Solving for the biaxial strain in the (001) plane at which PdIrSi2 (Pmn2_1) reaches a target volume per atom

The biaxial strain in the (001) plane is varied for PdIrSi2 (Pmn2_1). The aim is a volume per atom of 13.90 Å³, with a tolerance of 0.05 Å³. UPET 0.3.1 computes each run with PET-MAD-S 1.6. We can run the calculation at -3, -1.5, 0, +1.5 and +3 %, and at no other setting.

We start at 0 %. The result is 14.41 Å³. The value so far is too high. We know that stretching a crystal usually gives it more volume. The next setting is therefore -3 %. It gives 13.91 Å³. The target of 13.90 Å³ is met within the tolerance. The search stops here.